Finding the pressure that gives NaZnHBr2 (Pmmm) a target lattice parameter c

This workflow looks for the pressure that brings the lattice parameter c of NaZnHBr2 (Pmmm) to 7.1582 Å, with a tolerance of 0.0200 Å. The calculations use PBEsol in VASP. No run can be made at settings other than 0, 5, 10 and 15 GPa.

At 0 GPa, the first calculation gives 7.3938 Å. The current result is too high. Since pressure usually shortens the lattice parameters, the next setting is chosen on the side that corrects this, which is 10 GPa. It gives 7.0111 Å.

A straight line through the last two runs reaches the target at about 6.2 GPa. The nearest available setting is 5 GPa, which gives 7.1616 Å. With this result inside the tolerance, the workflow stops, having used three runs in total.